To find, among 10 crystals of three elements, the one with a shear modulus of 64 GPa, within 3 GPa, I calculated the candidates one by one using MACE-MPA-0 in MACE 0.3.16. The following table gives the mean nearest-neighbour distance of all the candidates, as found in earlier calculations.

\begin{tabular}{lr}
\hline
candidate & mean nearest-neighbour distance (Å) \\
\hline
NbMnO4 (Cmmm) & 1.988 \\
NaGa6Pd (P4/mmm) & 2.661 \\
Fe6Pd5Pt (P4/mmm) & 2.694 \\
MgAs2O6 (P4\_2/mnm) & 1.884 \\
HfTaO4 (R-3m) & 2.171 \\
NiCuSn2 (P3m1) & 2.592 \\
Ta3CrC2 (P6\_3/mmc) & 2.290 \\
Al3SbAs2 (I-4m2) & 2.516 \\
ThPbBr6 (P-31c) & 2.885 \\
PdPtSi2 (Pmc2\_1) & 2.441 \\
\hline
\end{tabular}

Among crystals of three elements, a larger mean nearest-neighbour distance has mostly gone with a lower shear modulus in earlier results, which helped decide which candidate to try. I started with Ta3CrC2, whose shear modulus came out at 98 GPa. That is too high, so next I took a crystal with a larger mean nearest-neighbour distance: NiCuSn2, whose mean nearest-neighbour distance is 2.592 Å. It gave 35 GPa. A linear estimate from the last two results gives a mean nearest-neighbour distance of roughly 2.453 Å, so I took PdPtSi2, the nearest of those left at 2.441 Å, and got 63 GPa. That makes this crystal the one being looked for, and the search stops here.